Task: among 9 crystals that contain oxygen, locate one whose elastic constant C13 lies within 4 GPa of 148 GPa. Each candidate gets its own MACE-MPA-0 calculation in MACE. For each candidate, the formation energy is already known from earlier calculations. The table collects these values.

| candidate | structure | formation energy (eV/atom) |
|---|---|---|
| NaLiIn2O2 | P4/mmm | -1.112 |
| NaAgO | R3m | -0.652 |
| La2YAl3O9 | P4/mmm | -3.417 |
| GaCuO2 | P3m1 | -1.162 |
| Sr2Hf3PbO9 | P4/mmm | -3.252 |
| ZrO2 | P4_2/mnm | -3.482 |
| NaLaTi2O6 | P4/mmm | -3.194 |
| ZnCuO2 | P3m1 | -1.041 |
| MgCu2SiO4 | P-3m1 | -1.522 |

Earlier results for crystals that contain oxygen show that those with a higher formation energy mostly have a lower elastic constant C13. This guides the choice of candidates. We begin the search at NaAgO, which yields 45 GPa. We need a higher value and turn to Sr2Hf3PbO9, with a lower formation energy of -3.252 eV/atom. It returns 86 GPa. Below target, so a lower formation energy is next: ZrO2 (-3.482 eV/atom) gives 145 GPa. This crystal is the one the search looks for, so it stops here.